To identify a crystal with an effective hole mass of 0.34 mₑ (tolerance 0.04 mₑ) among 9 crystals of space group Pmm2, rev-vdW-DF2 calculations were run in VASP for one candidate at a time. The band gap of each candidate, known from earlier calculations, is listed below.

```
candidate  band gap (eV)
Y2GaBN4            0.369
Ge4TeSeS2          0.321
W3MoSe8            0.881
SiGe               0.356
Al4B4PN7           1.498
WMo3O8             0.537
WMo3Se8            0.845
Mo2Te3Se           0.647
Ga2B2AsN3          1.200
```

For crystals of space group Pmm2, previous results indicated that a larger band gap was mostly accompanied by a larger effective hole mass. This trend was used to choose the next candidate. A first calculation for Mo2Te3Se yielded an effective hole mass of 1.51 mₑ. Since the value exceeded the target, the next candidate had a smaller band gap. This was Ge4TeSeS2 (0.321 eV), which gave 0.12 mₑ. The straight line through the previous two results reached the target at a band gap of about 0.373 eV. Among those left, Y2GaBN4 was nearest, at 0.369 eV, and its result was 0.27 mₑ. The next candidate, WMo3O8, was chosen for its larger band gap of 0.537 eV, because the previous value was too low. It gave 0.50 mₑ. The search ended without a match. From the results obtained and the rule that guided the search, the band gap of the wanted crystal was expected to lie between 0.369 eV and 0.537 eV, but none of the untried candidates fell in that range. The closest result was that of Y2GaBN4, at 0.27 mₑ.